In this section I try to find which of 15 crystals that contain phosphorus has a formation energy of −0.40 eV/atom to within 0.02 eV/atom, calculating the formation energy of one candidate after another with PBE in VASP 6.6.1. The mean nearest-neighbour distance of each candidate is already known from earlier calculations and is listed in the table below.

| candidate | mean nearest-neighbour distance (Å) |
|---|---|
| AlGaBiP (Ima2) | 2.500 |
| Al3In5P4N4 (P3m1) | 2.221 |
| GaIn3Sb3P (Pmm2) | 2.717 |
| Li2TaPO6 (R3) | 1.823 |
| Ga2In2AsP3 (Pm) | 2.447 |
| In2AsP (P3m1) | 2.610 |
| AlIn2As2P (P3m1) | 2.535 |
| AlGa3As2P2 (P3m1) | 2.414 |
| In2AsP (Pmm2) | 2.620 |
| Al4AsPSe3 (P-6m2) | 2.519 |
| Ga7Sb3P4 (Cm) | 2.445 |
| Al3BiSbP (P3m1) | 2.552 |
| Al2Ga2InP5 (Cm) | 2.397 |
| Al2Ga3In3P8 (C2) | 2.416 |
| Al5GaP6 (P31m) | 2.381 |

For crystals that contain phosphorus, earlier results indicate that a larger mean nearest-neighbour distance usually goes together with a higher formation energy. This helped in deciding which candidate to try. The search begins with Ga2In2AsP3, for which the calculation gives −0.29 eV/atom. Because the last result is too high, Al2Ga2InP5 was taken next, as its mean nearest-neighbour distance of 2.397 Å is smaller, and the calculation gives −0.46 eV/atom. This is too low, so the next candidate should have a larger mean nearest-neighbour distance: Al2Ga3In3P8, with a mean nearest-neighbour distance of 2.416 Å, which gives −0.39 eV/atom. As this falls within the allowed deviation from −0.40 eV/atom, this crystal is the one that was sought, and the search stopped here.